To find the biaxial strain in the (0001) plane at which the density of Nb2N (P-31m) is 8.81 g/cm³, within 0.02 g/cm³, I ran a series of calculations with LDA in VASP. I should add that I can only run the calculations at -3.6, -2.4, -1.2 and 0 % and at nothing in between.

To begin with I tried -2.4 %, which gave 8.75 g/cm³.

Since the value was too low and stretching a crystal usually lowers its density, the sensible next step was -3.6 %. It gave 8.86 g/cm³.

The search ended without a match. The target of 8.81 g/cm³ lies between the results for the neighbouring settings -3.6 % and -2.4 %, but neither comes within the tolerance. -3.6 % is the closer one, giving 8.86 g/cm³. Interpolating linearly between the two, the target would be reached at about -3.1 %.